Adjustment of biaxial strain in the (010) plane to reach a target band gap in Li5BrCl4 (Immm)

To establish the biaxial strain in the (010) plane that gives Li5BrCl4 (Immm) a band gap of 5.698 eV, within 0.010 eV, a series of optB88-vdW calculations is run in Quantum ESPRESSO. Prior to these calculations, the structures had been relaxed with PBEsol. Calculations are available only at -1.2, 0, +1.2 and +2.4 %.

Starting at 0 %, the calculation gives 5.758 eV.
Since the result exceeds the target and the direction of the dependence is not yet known, a further run follows at +2.4 %. The result there is 5.625 eV.
A straight line through the two most recent results suggests the target near +1.1 %. The closest available setting is at +1.2 %, and there the value is 5.695 eV.
This lies within the tolerance, and no further runs are required.